### The biaxial strain in the (001) plane that gives Si3Sn (P-4m2) a chosen volume per atom

For Si3Sn (P-4m2), the volume per atom depends on biaxial strain in the (001) plane. The aim is a value of 23.59 Å³, within 0.03 Å³. The calculations are done with PBEsol in Quantum ESPRESSO 7.5. The settings at which a calculation may be performed are restricted to -0.75, 0, +0.75 and +1.5 %.

At 0 %, the first run yields 23.20 Å³.

So far the result was too low. It is known that stretching a crystal usually gives it more volume. That pointed to +1.5 % as the next setting. The run gave 23.59 Å³.

This result is within the tolerance. In total the search used two runs.